### Screening of crystals that contain lithium for volume per atom

Which of 11 crystals that contain lithium has a volume per atom of 18.7 Å³, within 0.4 Å³? The volume per atom is calculated for one candidate at a time with PBEsol in GPAW. The candidates, with their known mean atomic mass:

| candidate | structure | mean atomic mass (u) |
|---|---|---|
| LiTiFePt | F-43m | 76.4 |
| Li4SiGeP4 | Amm2 | 25.2 |
| Li2CdPb | P-6m2 | 83.4 |
| LiGaS2 | I-42d | 35.2 |
| Li3TlTe3 | Pm-3m | 86.9 |
| Li3GaIn | R3m | 41.1 |
| LiAuTe | P6_3/mmc | 110.5 |
| LiIn | CsCl type | 60.9 |
| LiInTe2 | I4/mcm | 94.2 |
| Na4Li2ZnGa2 | Cm | 34.5 |
| CaLiPb2 | F-43m | 115.4 |

Candidates are selected according to a trend among crystals that contain lithium: earlier results show that a higher mean atomic mass mostly goes with a larger volume per atom.

1. The first candidate, CaLiPb2, gives a volume per atom of 27.5 Å³.
2. The value is too high. LiIn is calculated next, because its mean atomic mass of 60.9 u is lower. The result is 18.6 Å³.

This crystal meets the criterion, and the search concludes after two runs.